We search 12 films that contain sulfur for an ionisation energy of 5.721 eV, within 0.050 eV. Each candidate is calculated in turn with PBE in Quantum ESPRESSO 7.5. For each candidate, the mean nearest-neighbour distance from earlier calculations is shown in the table.

| candidate | crystal structure | film | mean nearest-neighbour distance (Å) |
|---|---|---|---|
| Ca2Zn2SeS3(11-20) | P3m1 | 6.3 Å | 2.4569 |
| GaCuS2(11-20) | P3m1 | 7.6 Å | 2.2576 |
| Pb5TeS4(11-20) | R-3m | 4.3 Å | 2.7614 |
| BaCSNCl(010) | P2_1/m | 9.3 Å | 1.9695 |
| Zn5TeSe2S2(11-20) | R3m | 6.1 Å | 2.3730 |
| Pb2TeS(11-20) | R-3m | 4.4 Å | 2.8137 |
| Pb3SeS2(100) | C2/m | 12.9 Å | 2.8229 |
| Ge2TeS(010) | Cm | 8.1 Å | 2.5176 |
| SiS2(110) | – | 10 Å, S at the surface | 2.0956 |
| CdPbSeS(11-20) | P3m1 | 6.1 Å | 2.6264 |
| Zn2CdSe2S(010) | Cm | 4.1 Å | 2.3617 |
| SnPb2S3(010) | P2_1/m | 8.4 Å | 2.7002 |

Earlier data on films that contain sulfur show a trend. A larger mean nearest-neighbour distance mostly comes with a lower ionisation energy.

1. The search begins with Zn2CdSe2S(010). The calculated ionisation energy is 5.886 eV.
2. The value is above the target, so we pick a larger mean nearest-neighbour distance. Ca2Zn2SeS3(11-20) has 2.4569 Å and gives 5.209 eV.
3. From a straight line through the last two points, the target lies near a mean nearest-neighbour distance of 2.3849 Å. We take Zn5TeSe2S2(11-20), at 2.3730 Å, and get 5.710 eV.

This is the crystal sought. The search ends after three runs.